The question is at which pressure the minimum direct gap of ScAlGa2N4 (Pm) comes to 3.28 eV, within 0.01 eV. It is settled by r2SCAN calculations run in VASP. Possible settings: 0, 2, 4 and 6 GPa only.

At 0 GPa the result is 3.21 eV.

Since the first run was at the end of the range and already came out too low, the search can move in one direction only. 2 GPa gives 3.28 eV. The search ends with this run, as the result lies within the tolerance.